Here is our question. Which of 8 crystals that contain platinum has a volume per atom of 15.381 Å³, within 0.100 Å³? We calculate the volume per atom for one candidate at a time, using PBE in VASP.

Each candidate has a known mean atomic mass. The following table lists them.

```
candidate    structure  mean atomic mass (u)
Li2Pd2PtSN8       C2/m                  40.4
Pt2Ir2SiGe        P3m1                 145.9
Fe2Pt        CdI2 type                 102.3
MnCoNi3Pt3       P-4m2                 109.4
NiPt3Si2Ge2         Pm                 105.7
PtIrSiGe            Pm                 122.0
Ni3PtSi2Sn2         Pm                  83.1
HfPtRuSi2        I-4m2                 106.2
```

Earlier work on crystals that contain platinum gives us a hint. If the mean atomic mass is higher, the volume per atom is mostly larger as well. We follow this hint when choosing.

The search starts at HfPtRuSi2. There the volume per atom is 15.629 Å³.

The target is lower than this. We move to a crystal with a lower mean atomic mass. That is NiPt3Si2Ge2, at 105.7 u. The result is 15.336 Å³.

NiPt3Si2Ge2 meets the target. Its value is 15.336 Å³. The search took two runs.